**Screening of crystals that contain tin for a target Fermi velocity**

From a set of 8 crystals that contain tin, a crystal with a Fermi velocity of 11.59 ×10⁵ m/s, within 0.30 ×10⁵ m/s, is to be found by successive WC calculations with SIESTA 5.4.2. The geometries used here were obtained from an earlier relaxation with PBE.

The candidates are listed below together with their known mean atomic masses.

| candidate | structure | mean atomic mass (u) |
|---|---|---|
| CoSn | NiAs type | 88.82 |
| AuSn | NiAs type | 157.84 |
| AgSnTeSe | R3m | 108.29 |
| CuSn | NiAs type | 91.13 |
| PtSn | NiAs type | 156.90 |
| MnNi2Sn | Heusler | 72.76 |
| ZnFeNiSn | P4mm | 74.66 |
| RhSn | NiAs type | 110.81 |

Earlier results for crystals that contain tin show that a higher mean atomic mass mostly goes with a higher Fermi velocity, and this trend is used to guide the choice of candidates.

The search begins with AgSnTeSe, for which a Fermi velocity of 7.80 ×10⁵ m/s is calculated.

As the result is too low, PtSn is calculated next, its mean atomic mass of 156.90 u being higher. It yields 9.34 ×10⁵ m/s.

A higher mean atomic mass is sought next because the value is too low, and AuSn, with a mean atomic mass of 157.84 u, gives 11.69 ×10⁵ m/s.

This crystal is therefore the one sought, and the search was ended after three runs.